For YSc3AlN5 (Imm2), we want a mean nearest-neighbour distance of 2.210 Å (within 0.002 Å) and ask which biaxial strain in the (010) plane gives it. Calculations with r2SCAN in VASP were used to find out. The calculations could be done at -1.2, 0, +1.2 and +2.4 % only.

We started at 0 % and got 2.195 Å. Our current value is too low. From physics we expect that stretching a crystal usually moves its atoms apart. Following that, we chose +2.4 %, and it gave 2.223 Å.

Drawing a straight line through the last two results puts the target near +1.3 %, so we ran the closest available setting, +1.2 %, and got 2.211 Å. That is within the tolerance, so the search stops here.